# Exercise: a search through crystals that contain gallium for a chosen band gap

Which of 11 crystals that contain gallium has a band gap of 4.52 eV, within 0.20 eV? We calculate the band gap with rSCAN in GPAW, one candidate at a time. For each candidate, the formation energy is known from earlier calculations, as shown in the table.

```
candidate,formation energy (eV/atom)
GaIr (CsCl type),-0.4650
Nb3Ga (Pm-3n),-0.2408
YGaO3 (P6_3/mmc),-2.9925
YGaO3 (R-3c),-2.9595
LiGaS2 (I-42d),-1.2069
LaGaO3 (cubic perovskite),-2.9195
AlGaSbAs (P3m1),-0.3357
AlGaSe5 (I-4),-0.5678
LaGa6 (Pm-3m),0.1947
YGaO3 (cubic perovskite),-2.7240
YGaN2 (P-4m2),-0.9623
```

Among crystals that contain gallium, earlier results show the band gap mostly falling as the formation energy rises: a higher formation energy usually means a smaller band gap. This guides the search.

First we calculate YGaN2 and obtain 0.79 eV. The result is below the target. We therefore pick a crystal with a lower formation energy, YGaO3 (R-3c) (-2.9595 eV/atom), and get 4.65 eV. That is close enough to the target of 4.52 eV, so the search ends with this crystal after two runs.